## A wanted band gap sought among crystals that contain sulfur

Which of 10 crystals that contain sulfur has a band gap of 2.155 eV, within 0.100 eV, is determined with evGW0@r2SCAN in VASP, the band gap being calculated for one candidate at a time. Structures relaxed previously with r2SCAN were used for these calculations.

For every candidate, the mean atomic mass is already available, as listed below.

```
candidate       structure  mean atomic mass (u)
TeSO6                 R-3                 31.96
ZnS           zinc blende                 48.72
Cu2ZnSnS4             I-4                 54.93
LiInS2              I-42d                 46.47
ZnS                   R3m                 48.72
Cu2HgSiSe2S2         Fmm2                 72.23
LiIrS2              P-3m1                 65.82
Zn3HgS4              P3m1                 65.62
Ca2AlAgS4           I-42m                 42.91
Ag3PS4              I-42m                 60.35
```

The choice is guided by earlier results for crystals that contain sulfur, in which those with a higher mean atomic mass mostly have a smaller band gap.

The search starts with Zn3HgS4, giving 2.038 eV. The result falls short of the target, and a candidate with a lower mean atomic mass is therefore chosen, namely Ag3PS4 (60.35 u). It yields 2.192 eV. This crystal matches the target of 2.155 eV, and the search is stopped.